At which biaxial strain in the (110) plane does the volume per atom of NaLaTa2O6 (P4/mmm) come to 12.50 Å³, within 0.03 Å³? I answered this with calculations using PBEsol in VASP 6.6.1. Only -2, -1, 0, +1 and +2 % can be used as settings.

Starting at 0 %, I obtain 12.78 Å³.

The value so far is too high. Since stretching a crystal usually gives it more volume, I moved to -1 %, which gave 12.65 Å³.

A straight line through the last two runs reaches the target at about -2.2 %. The nearest available setting is -2 %, which gives 12.52 Å³.

This falls within the tolerance, which ends the search after three runs.